Screening crystals that contain sulfur for a target shear modulus

Target: a shear modulus of 13 GPa, within 1 GPa, among 11 crystals that contain sulfur. Candidates are run one by one with SevenNet-0 in SevenNet 0.13.0. The table lists the formation energy of every candidate, taken from earlier calculations.

```
candidate	formation energy (eV/atom)
Mg4Zn4Se3S5 (R3m)	-1.04
Sr2TiNbS6 (P4/mmm)	-1.39
Sn2Te2SeS (C2/m)	-0.25
Li8SeS3O16 (P1)	-1.82
ZnHgTeS (R3m)	-0.31
GaIn2BiS6 (R3)	-0.44
Lu3InS4 (Pm-3m)	-1.46
HfZnCu2S4 (I-42m)	-0.77
Cd7HgS8 (Cm)	-0.57
CuInS2 (P6_3/mmc)	-0.37
ScAgS2 (P3m1)	-1.23
```

Earlier results for crystals that contain sulfur show that those with a higher formation energy mostly have a lower shear modulus. This guides the choice here.

The first candidate is Lu3InS4. Its shear modulus comes out at 19 GPa.

Too high. Next comes Mg4Zn4Se3S5, with a higher formation energy of -1.04 eV/atom, giving 23 GPa.

The result for Mg4Zn4Se3S5 moved away from the target, against the rule of thumb. Formation energy is not all that counts. The search goes on. To bring the value down toward the target, we pick a crystal with a higher formation energy, namely Sn2Te2SeS with -0.25 eV/atom. It yields 8 GPa.

A linear estimate gives a formation energy of about -0.51 eV/atom. The closest remaining candidate is Cd7HgS8, at -0.57 eV/atom, with 13 GPa.

That matches the target of 13 GPa, so this is the crystal sought. The search ends after four runs.